The search covers 12 crystals that contain phosphorus and seeks a band gap of 1.800 eV, within 0.070 eV. Each step is one SCAN calculation in GPAW 26.7.0. Before these calculations, each structure was relaxed with r2SCAN. Each candidate's mean atomic mass, known in advance, is given below.

```
candidate          mean atomic mass (u)
Ga5AsP4 (Cm)                         55
Hg2PCl (P3m1)                       117
Cd2PCl (P3m1)                        73
Al5In3As4P4 (P1)                     56
Al3GaP4 (Cm)                         34
Al3SbAsP (Cm)                        51
In3AsP2 (I-4m2)                      80
In6SbAs3P2 (P3m1)                    91
Al2GaAsP2 (P3m1)                     43
Zn2PCl (P3m1)                        49
Ga5P4N (Imm2)                        49
NbP (I4_1md)                         62
```

The choice uses a trend from earlier results for crystals that contain phosphorus: where the mean atomic mass is higher, the band gap is mostly smaller.

For Ga5P4N, the first candidate, the band gap is 0.617 eV. To raise the result, the next crystal has a lower mean atomic mass: Al3GaP4, 34 u, giving 1.921 eV. The last two results give a linear estimate of about 35 u for the mean atomic mass. Among the rest, Al2GaAsP2 (43 u) is nearest. It gives 1.765 eV. With this result the target 1.800 eV is met, and this crystal is the answer.